Among 14 crystals that contain arsenic, we look for a Grüneisen parameter of 1.20, within 0.03, by computing one candidate at a time with PBEsol in VASP. For each candidate, the formation energy is known from earlier calculations, as the following table shows.

| candidate | structure | formation energy (eV/atom) |
|---|---|---|
| Al3GaAs3P | R3m | -0.431 |
| In4SbAs3 | P-43m | -0.147 |
| GaIn2As3 | I-4m2 | -0.215 |
| Al2AsP | P3m1 | -0.493 |
| Ga3AsP2 | Imm2 | -0.370 |
| BaZnAsF | P4/nmm | -1.917 |
| In4AsP3 | P-4m2 | -0.195 |
| CdSiAsP | I2_12_12_1 | -0.142 |
| HgAs2O6 | P-31m | -1.131 |
| Mg6BiAs3 | Cm | -0.490 |
| AlGa2As3 | I-4m2 | -0.350 |
| SrCaFe4As4 | Cmmm | -0.592 |
| Y2AsPO8 | I-4m2 | -2.813 |
| AlB2AsP2 | I-4m2 | -0.169 |

The choice of candidates follows a trend seen in earlier results for crystals that contain arsenic. In these, a higher formation energy usually comes with a smaller Grüneisen parameter.

The first candidate is AlGa2As3, whose Grüneisen parameter comes out at 0.69. The result lies below the target, which points to HgAs2O6 with its lower formation energy of -1.131 eV/atom. It yields 1.18. With this result inside the tolerance, the search identifies this crystal and concludes after two runs.